**GeC (zinc blende): finding the right strain along [111] under uniaxial stress for a target birefringence**

So for GeC (zinc blende), we're looking for the strain along [111] under uniaxial stress where the birefringence comes out at 0.0865, within 0.0070. The runs are PBE, done in the unnamed code. We can't pick any setting we like. We can run at 0, +1.2, +2.4 and +3.6 %, and only there.

First run: 0 %. Result: 0.0000. The first run used the extreme setting. Its value came out too low. That leaves one direction. We try +2.4 % and get 0.0829. That is within the tolerance. We stop here.